At which biaxial strain in the (0001) plane does the density of ZnSiN2 (P3m1) come to 4.56 g/cm³, within 0.01 g/cm³? Calculations with PET-OMAD-S, run in UPET 0.3.1, are used to answer this. No settings other than 0, +1.2, +2.4 and +3.6 % are available for runs.

The first run is made at +1.2 %. Result: 4.73 g/cm³.
So far the result is too high. It is known that stretching a crystal usually lowers its density. The next setting was therefore +2.4 %, which gave 4.63 g/cm³.
The last two runs, joined by a straight line, point to about +3.2 %. At +3.6 %, the nearest available, 4.56 g/cm³ is obtained.
The target is reached within the tolerance, and the search is stopped.